The task is to find the strain along [100] under uniaxial stress at which HfO2 (Pca2_1) has a uniaxial stress of 3.196 GPa, within 0.600 GPa, using PET-MAD-S 1.6 calculations in UPET. The calculations can only be run at a fixed set of settings: -2, -1, +1 and +2 %.

Starting at −1 %, the calculation gives −3.336 GPa. It is well established that more stretching needs more tensile stress. Given that the current value is too low, +1 % is the natural next choice, and it yields 2.957 GPa. That is within the tolerance, so the search ends after two runs.